The aim is to find, among 13 crystals of three elements, a crystal whose volume per atom is 13.506 Å³ within 0.400 Å³. We calculate one candidate after another, using PBEsol in Quantum ESPRESSO. For every candidate we already know the mean atomic mass, given in the following table.

<table>
<tr><th>candidate</th><th>mean atomic mass (u)</th></tr>
<tr><td>YScO3 (cubic perovskite)</td><td>36.37</td></tr>
<tr><td>Y3SbP2 (Immm)</td><td>75.07</td></tr>
<tr><td>Zn3SeS2 (P3m1)</td><td>56.54</td></tr>
<tr><td>ZrVN2 (P-6m2)</td><td>42.55</td></tr>
<tr><td>Ga2InN3 (P-3m1)</td><td>49.38</td></tr>
<tr><td>Cu2AgN (P4/mmm)</td><td>62.24</td></tr>
<tr><td>Nb2SiAs (P6_3/mmc)</td><td>72.20</td></tr>
<tr><td>LaNbO4 (P2/c)</td><td>49.30</td></tr>
<tr><td>Li5AlO4 (Pmmn)</td><td>12.57</td></tr>
<tr><td>TiNb6N7 (R-3m)</td><td>50.24</td></tr>
<tr><td>Mn3ZnO4 (R-3m)</td><td>36.77</td></tr>
<tr><td>HfTi3O8 (C2/m)</td><td>37.51</td></tr>
<tr><td>AlSiP (R3m)</td><td>28.68</td></tr>
</table>

For crystals of three elements, earlier results suggest that the volume per atom is mostly larger where the mean atomic mass is higher. We let this guide the search.

For the first candidate, HfTi3O8, the calculation gives 10.852 Å³.

Too low, so we move to a higher mean atomic mass and try LaNbO4 (49.30 u). Its result is 13.524 Å³.

Its value matches the target of 13.506 Å³ within the tolerance, so this is the crystal the search was meant to find.